Out of 9 crystals of space group C2, I wanted one whose formation energy came to -1.91 eV/atom within 0.04 eV/atom. I ran PBE+D3 calculations in CP2K 2026.2, one candidate after another.

Values of volume per atom for all candidates were available from earlier calculations, as follows:

```
candidate   volume per atom (Å³)
SnSiO4                    17.512
Cd3SeS2                   23.354
As4S3O3                   21.169
Zn6Te2Se3S                24.178
Hg3SeS2                   24.834
TeSe5                     27.053
GeSnO4                    18.581
SiS2                      25.625
SiSe2                     30.981
```

In earlier results for crystals of space group C2, the formation energy was mostly higher when the volume per atom was larger, which I used to pick the next candidate.

The search began with Hg3SeS2, for which I got -0.20 eV/atom. The result was above the target, so the next candidate needed a smaller volume per atom. I chose SnSiO4 (17.512 Å³), which gave -1.91 eV/atom. With -1.91 eV/atom, SnSiO4 met the target, and I stopped there after two runs.